At what biaxial strain in the (11-20) plane does TiO2 (P3_221) reach a minimum direct gap of 3.946 eV, to within 0.010 eV? To find out, we run r2SCAN calculations in VASP 6.6.1 at several settings. Structure relaxation was done in an earlier step, using PBEsol. The set of settings that can be run is fixed to -2.4, -1.2, 0, +1.2 and +2.4 %.

We start at +1.2 % and get 3.867 eV. That is too low, and one run does not tell us which way to go, so we try +2.4 % next. It gives 3.784 eV.

Going by a straight line through the two latest results, the target should be at roughly +0.1 %. So we take 0 %, the nearest available, and obtain 3.941 eV. This meets the target within the tolerance. The search took three runs in total.